The question is which of 10 crystals of space group I-42d reaches a basal-plane lattice thermal conductivity at 300 K of 54 W/(m K) within 2 W/(m K). Each candidate gets its own r2SCAN calculation in VASP 6.6.1. The candidates and their mean atomic masses, which are already known:

| candidate | mean atomic mass (u) |
|---|---|
| GaAlN2 | 31 |
| MgHgS2 | 72 |
| Mg2SeS | 40 |
| GaAlAs2 | 62 |
| LiBO2 | 12 |
| MgHgTe2 | 120 |
| Al2CO | 20 |
| MgCdTe2 | 98 |
| Be2SeS | 32 |
| GaAlP2 | 40 |

In earlier results for crystals of space group I-42d, the mean atomic mass and the basal-plane lattice thermal conductivity at 300 K mostly move in opposite directions, with a higher mean atomic mass usually meaning a lower basal-plane lattice thermal conductivity at 300 K. This guides my choice.

The first run, on GaAlAs2, gives 40 W/(m K). The value falls short, so the next candidate is GaAlP2, with the lower mean atomic mass of 40 u. I get 45 W/(m K). Too low, so I move to a lower mean atomic mass and pick GaAlN2 (31 u). The result is 96 W/(m K). To bring the value down I go to a higher mean atomic mass: Be2SeS at 32 u gives 54 W/(m K). This crystal meets the target within the tolerance, and I stopped after four runs.